**Locating the thickness of a film with (010) faces that sets the density of states near the Fermi level of Zr2HfTiN2 (Amm2)**

The question was at which thickness of a film with (010) faces the density of states near the Fermi level of Zr2HfTiN2 (Amm2) comes to 0.894 states/eV per atom, within 0.003 states/eV per atom. We answered it with PBEsol calculations in Quantum ESPRESSO 7.5. No setting other than 3.8, 7.6, 11.4 and 15.2 Å is accessible to the calculations.

At 3.8 Å, the first calculation gave 0.901 states/eV per atom. Starting at the limit of the range, the first run gave too high a value. The remaining settings all lie on one side of it. Of these, 11.4 Å comes next. Its run gives 0.812 states/eV per atom.

The target lies between the results at 3.8 Å and 11.4 Å, so the next run was at 7.6 Å, between them. It gave 0.893 states/eV per atom. This lies within the tolerance of the target value. No further runs are needed.